Which of 9 crystals that contain nickel has a maximum atomic spin moment of 1.280 μB, within 0.080 μB? The maximum atomic spin moment is calculated with HISS in the unnamed code, one candidate at a time.

From earlier calculations, the candidates have the following mean nearest-neighbour distances:

| candidate | mean nearest-neighbour distance (Å) |
|---|---|
| CoNi (CsCl type) | 2.46 |
| NiWO4 (P2/c) | 1.86 |
| FeNi3 (Cu3Au type) | 2.51 |
| NiAgO2 (R-3m) | 1.98 |
| Mg2ZnNiO4 (Pm) | 1.96 |
| Mg4ZnNi3O8 (P-6m2) | 2.00 |
| Lu2NiO4 (I4/mmm) | 2.00 |
| Fe2NiPt5 (I4/mmm) | 2.71 |
| NiO (R-3m) | 2.08 |

Earlier results for crystals that contain nickel show that those with a larger mean nearest-neighbour distance mostly have a larger maximum atomic spin moment. This guides the choice of the next candidate.

1. Starting with NiO, the maximum atomic spin moment comes out as 1.733 μB.
2. The value exceeds the target. A crystal with a smaller mean nearest-neighbour distance is next, NiAgO2 with 1.98 Å, and it gives 1.328 μB.

This is the crystal sought. It was found after two runs.